# Finding a wanted volume per atom within crystals that contain strontium

This search looked for a volume per atom of 15.23 Å³, within 0.70 Å³, among 8 crystals that contain strontium. The volume per atom was computed candidate by candidate with SevenNet-0 in SevenNet 0.13.0.

For all candidates, the mean atomic mass was known beforehand:

```
candidate	structure	mean atomic mass (u)
SrCd2Sb2	P-3m1	111.2
SrGa2H2	P-3m1	45.8
Sr6SnPbO2	Fm-3m	88.4
SrHfAl2O6	R32	41.6
BaSrCo2O6	P-6m2	43.9
Sr4IrSbO8	C2/m	56.6
Ba2SrCaZr4O12	I4/mmm	48.0
Sr2TiMnO6	Fm-3m	37.4
```

The choice of candidates followed a trend seen in earlier results for crystals that contain strontium: where the mean atomic mass was higher, the volume per atom was mostly larger as well.

First, SrCd2Sb2 was calculated. Its volume per atom came out as 31.54 Å³.

Too high. A lower mean atomic mass was sought, and Sr4IrSbO8, at 56.6 u, gave 15.03 Å³.

The match was found here, after two runs.